Using PBEsol in VASP, the volume per atom of Cs2ZrI6 (Fm-3m) is calculated at several values of the biaxial strain in the (001) plane until it comes to 41.987 Å³, within 0.070 Å³. The available settings are -1.6, -0.8, 0, +0.8 and +1.6 %. Runs at other values are not possible.

Starting at -0.8 %, the value comes out as 42.337 Å³. Current value: too high. Because stretching a crystal usually gives it more volume, the search moves toward -1.6 %. Result: 41.983 Å³. The result falls within the tolerance. No further runs are needed. An interpolation of the runs gives about -1.591 % for exactly 41.987 Å³.